# Screening silicon-doped crystals for a specified substitution energy

The target is a substitution energy of 1.3 eV, within 0.2 eV, among 10 silicon-doped crystals. Calculations with MACE-MPA-0 in MACE were done for one candidate at a time. Earlier calculations give the change in volume per atom for every candidate, as shown in the following table.

```json
[
  {"candidate": "Al2In4Sb3As3", "crystal structure": "P3m1", "defect": "Si-doped, cell of 36 atoms", "change in volume (%)": -1.5},
  {"candidate": "Sc2AlN3", "crystal structure": "P-3m1", "defect": "Si-doped, cell of 24 atoms", "change in volume (%)": -1.1},
  {"candidate": "AlIn3Sb2P2", "crystal structure": "Cm", "defect": "Si-doped, cell of 32 atoms", "change in volume (%)": -0.2},
  {"candidate": "Y2PCl3", "crystal structure": "P4/mmm", "defect": "Si-doped, cell of 24 atoms", "change in volume (%)": 0.9},
  {"candidate": "GaB5As6", "crystal structure": "Cm", "defect": "Si-doped, cell of 36 atoms", "change in volume (%)": -0.5},
  {"candidate": "Hf2SN2", "crystal structure": "P6_3/mmc", "defect": "Si-doped, cell of 30 atoms", "change in volume (%)": 2.5},
  {"candidate": "Ga3AlN4", "crystal structure": "Pm", "defect": "Si-doped, cell of 32 atoms", "change in volume (%)": -1.4},
  {"candidate": "YSc3InN5", "crystal structure": "R3m", "defect": "Si-doped, cell of 30 atoms", "change in volume (%)": 3.8},
  {"candidate": "CuIrGeS4", "crystal structure": "Imma", "defect": "Si-doped, cell of 28 atoms", "change in volume (%)": -1.3},
  {"candidate": "CaC2", "crystal structure": "C2/m", "defect": "Si-doped, cell of 72 atoms", "change in volume (%)": 0.9}
]
```

Previous results indicate that, for silicon-doped crystals, those with a larger change in volume per atom tend to have a higher substitution energy as well. I used this to select the candidates.

The calculation for Si-doped Ga3AlN4, the first candidate, gives -1.2 eV. Since the result is too low, I moved to Si-doped Y2PCl3, whose change in volume per atom is larger at 0.9 %, and this gives 2.1 eV. A linear estimate based on the last two results suggests a change in volume per atom of about 0.3 %. Of the remaining crystals, Si-doped AlIn3Sb2P2 (-0.2 %) lies nearest to this, and its result is 1.3 eV. As this falls within the tolerance, this crystal is the one sought, and no further crystals were examined.